The task is to find the pressure at which the minimum direct gap of Zr2Pb4Sb2O13 (Imm2) reaches 2.18 eV, within 0.01 eV. PBE calculations in SIESTA provide the answer. We relax all structures with r2SCAN before these calculations. The available runs cover 0, 3, 6 and 9 GPa and no settings in between.

The search begins at 0 GPa, which gives 2.08 eV. Because the first run sits at an end of the range and falls short, the search continues on the one remaining side. Setting 3 GPa follows and yields 2.12 eV. We need to go further in the same direction and run 9 GPa, which returns 2.22 eV. A straight line through the last two runs reaches the target at about 6.6 GPa. The nearest available setting is 6 GPa, which gives 2.17 eV. The result lies within the tolerance, which ends the search after four runs.

The following table collects all runs from this study in the order they were carried out.

```
pressure (GPa)  minimum direct gap (eV)
0                                  2.08
3                                  2.12
9                                  2.22
6                                  2.17
```